## The minimum direct gap of crystals of three elements and a search for a chosen value

Which of 13 crystals of three elements has a minimum direct gap of 1.7 eV, within 0.1 eV? To find out, we calculate the minimum direct gap with HSE06 in PySCF, one candidate at a time. The structures themselves come from an earlier relaxation with PBEsol, not from the method used for the properties. The table below gives the known mean atomic mass of each candidate.

```
candidate	structure	mean atomic mass (u)
GaInP2	P-4m2	61.62
Al3SbP2	P3m1	44.11
CdHgS2	P-4m2	94.28
NbFeSb	half-Heusler	90.17
Al2InP3	I-4m2	43.62
InAlSb2	I-42d	96.33
Ge3SnTe4	Cm	105.88
Cd3HgS4	Cm	83.26
Cd2HgS3	I-4m2	86.93
SrHfO3	P4mm	62.82
Al2AsP	P3m1	39.96
Al2GaN3	P3m1	27.62
RbTlH2	P4/mmm	72.97
```

Earlier results for crystals of three elements show that those with a higher mean atomic mass mostly have a smaller minimum direct gap. We used this to guide our choice of candidates.

1. We start with Al2GaN3. Its minimum direct gap is 4.3 eV.
2. This is too high, so we next take a crystal with a higher mean atomic mass: RbTlH2, whose mean atomic mass is 72.97 u. It gives 1.7 eV.

That matches the target of 1.7 eV, and so this crystal is the one sought. The search took two runs in total.